## Density of LaAlO3 (Imma) as a function of biaxial strain in the (001) plane

We determine, with PBE in Quantum ESPRESSO 7.5, the biaxial strain in the (001) plane at which LaAlO3 (Imma) attains a density of 6.236 g/cm³ to within 0.020 g/cm³. The accessible settings are restricted to 0, +1.2, +2.4 and +3.6 %.

At 0 %, the result is 6.342 g/cm³.

The result so far is too high. Given that stretching a crystal usually lowers its density, +2.4 % is run next and yields 6.122 g/cm³.

A straight line through the last two runs reaches the target at about +1.2 %. The nearest available setting, +1.2 %, gives 6.231 g/cm³.

With this result within tolerance, the search for 6.236 g/cm³ ends.

Below, each run is listed in the order in which it was made.

```
strain (%)  density (g/cm³)
0                     6.342
2.4                   6.122
1.2                   6.231
```